Among 13 crystals that contain scandium, the task is to find one with a maximum zone-centre phonon frequency without LO shift of 1093.33 cm⁻¹, within 20.00 cm⁻¹. The maximum zone-centre phonon frequency without LO shift is calculated with SevenNet-l3i5 in SevenNet, one candidate at a time. Previous calculations provide the mean nearest-neighbour distance for all candidates, summarised here.

| candidate | mean nearest-neighbour distance (Å) |
|---|---|
| CaSc2HfO6 (R3) | 2.0878 |
| Sc2InAs2P (P-6m2) | 2.5754 |
| ScB2 (P6/mmm) | 2.0539 |
| YSc3AlInAs6 (Pmm2) | 2.7439 |
| ScBN2 (P3m1) | 1.6860 |
| ScInO3 (C2/m) | 2.0703 |
| Sr2ScNbO6 (P4/mmm) | 2.1600 |
| ScGaInN3 (P3m1) | 2.2418 |
| LuScTa2O8 (P2) | 1.9764 |
| ScAlGa2O6 (R3) | 1.9417 |
| ScGa3O6 (R3) | 1.9628 |
| MgSc2NbO6 (R32) | 1.9636 |
| Sc2AlGaO6 (R3) | 1.9735 |

The selection is guided by a trend seen in earlier results for crystals that contain scandium: a larger mean nearest-neighbour distance mostly comes with a lower maximum zone-centre phonon frequency without LO shift.

1. The first candidate is CaSc2HfO6, and its maximum zone-centre phonon frequency without LO shift comes out at 632.32 cm⁻¹.
2. That is too low. A candidate with a smaller mean nearest-neighbour distance is needed, so ScBN2 (1.6860 Å) comes next and gives 1100.56 cm⁻¹.

This is the crystal the search was looking for.